We want to find, among 13 selenium vacancies in crystals that contain sulfur, one with a defect formation energy of 1.583 eV (within 0.080 eV). Each candidate is calculated in turn using PET-MAD-S 1.6+D3(BJ) in UPET 0.3.1.

The outward shift of the neighbours values below come from earlier calculations, one for each candidate.

| candidate | crystal structure | defect | mean outward shift of neighbours (Å) |
|---|---|---|---|
| WMo3Se4S4 | P3m1 | Se vacancy (site 3 of 4), cell of 35 atoms | 0.040 |
| SnSeS | P3m1 | Se vacancy (site 1 of 4), cell of 35 atoms | 0.072 |
| GaCuSeS | I2_12_12_1 | Se vacancy, cell of 31 atoms | 0.004 |
| Ga4Se3S | P3m1 | Se vacancy (site 3 of 3), cell of 31 atoms | -0.277 |
| GeSnSe3S | P3m1 | Se vacancy (site 3 of 3), cell of 23 atoms | 0.182 |
| Sb2SeSI2 | P2_1/m | Se vacancy, cell of 23 atoms | -0.186 |
| MoSeS | P-6m2 | Se vacancy, cell of 23 atoms | 0.013 |
| Zn2SeS | R3m | Se vacancy, cell of 27 atoms | -0.336 |
| Sn2SeS3 | P3m1 | Se vacancy, cell of 23 atoms | 0.025 |
| WSeS | P-6m2 | Se vacancy, cell of 23 atoms | -0.077 |
| W2Se3S | Pmn2_1 | Se vacancy (site 2 of 3), cell of 23 atoms | -0.086 |
| W3MoSe7S | P3m1 | Se vacancy (site 7 of 7), cell of 35 atoms | -0.020 |
| WMoSe2S2 | P3m1 | Se vacancy (next to 3 W), cell of 23 atoms | 0.018 |

In selenium vacancies in crystals that contain sulfur, the outward shift of the neighbours and defect formation energy have tended to move in opposite directions in earlier results: a larger outward shift of the neighbours mostly means a lower defect formation energy. That guides the search.

The first candidate, the Se vacancy in GeSnSe3S, gives 0.917 eV.

That is too low, so the next candidate should have a smaller outward shift of the neighbours: the Se vacancy in SnSeS, with 0.072 Å. It gives 1.569 eV.

So this is the one, and the search ends after two runs.